Tuning the Fermi velocity of Au (fcc) by varying the pressure

For Au (fcc), a Fermi velocity of 14.06 ×10⁵ m/s is wanted, with a tolerance of 0.01 ×10⁵ m/s. The pressure is changed from run to run, and the Fermi velocity is calculated each time with PBE in PySCF. Before these calculations, the crystal structures had been relaxed with PBEsol. Calculations can be run only at the following settings: 0, 2, 4 and 6 GPa.

To begin with, a calculation is made at 0 GPa. It gives 13.90 ×10⁵ m/s. A value that is too low was found at the first setting, which lies at the edge of the available range. All remaining candidates are on one side of it. 2 GPa is therefore chosen, and the result is 13.96 ×10⁵ m/s.

From the last two runs, a straight line gives about 5.3 GPa for the target. The closest available setting, 6 GPa, is chosen, and 14.06 ×10⁵ m/s is found. The required accuracy has been reached, and the search is finished with three runs.